We seek the biaxial strain in the (100) plane at which HfTi2NbO8 (Cm) attains an in-plane stress of 3.698 GPa, within 0.400 GPa, using SevenNet-l3i5 calculations in SevenNet. Calculations are, however, available only at -1.6, -0.8, +0.8 and +1.6 %, so the answer must be drawn from these settings alone.

Starting at −1.6 %, one obtains −3.473 GPa. Because more stretching needs more tensile stress, a value that is too low indicates which side of the range to explore. The next run, at −0.8 %, yields −1.750 GPa.

A straight line through the last two runs reaches the target at about +1.73 %. The nearest available setting is +1.6 %, which gives 3.549 GPa. The result lies within the tolerance, so no further runs are needed.